For Zn3Ni2Si (Fd-3m), the pressure giving a volume per atom of 12.825 Å³ within 0.030 Å³ is located with MACE-MPA-0 calculations in MACE. Runs are restricted to 0, 3, 6 and 9 GPa, and no other settings can be used.

A first run is made at 9 GPa, giving 12.134 Å³.

It is known that pressure lowers the volume per atom. With the current value too low, 3 GPa was therefore chosen next, and 12.558 Å³ was obtained.

From a straight line through the last two results, the target is expected at about -0.8 GPa. The run at 0 GPa, the nearest possible, gives 12.808 Å³.

This is within the tolerance, and the search ends.